Which biaxial strain in the (001) plane gives Li2FeTe2 (P-4m2) a volume per atom of 25.88 Å³? A result within 0.03 Å³ counts as a hit. Runs are made with PBE in Quantum ESPRESSO. The calculations can be done only at -1, -0.5, 0, +0.5 and +1 %.

We begin with +0.5 %. This gives 26.03 Å³. The last result was too high. The next step follows from the fact that stretching a crystal usually gives it more volume. We therefore try 0 %. The run gives 25.89 Å³. The value lies within the tolerance. We stop after two runs.